For BaAgBi (P6_3/mmc), the pressure is sought at which the lattice parameter a equals 4.9454 Å to within 0.0020 Å. The calculations employ r2SCAN and were run in VASP. Runs are possible at 0, 0.5, 1 and 1.5 GPa and at no other settings.

The initial run was made at 1 GPa and produced 4.9559 Å.

The value obtained so far is too high. Since pressure usually shortens the lattice parameters, the next run was made at 1.5 GPa, which gives 4.9445 Å.

The search is therefore complete, having required two runs in total.

If the runs are interpolated, 4.9454 Å exactly is expected at approximately 1.461 GPa.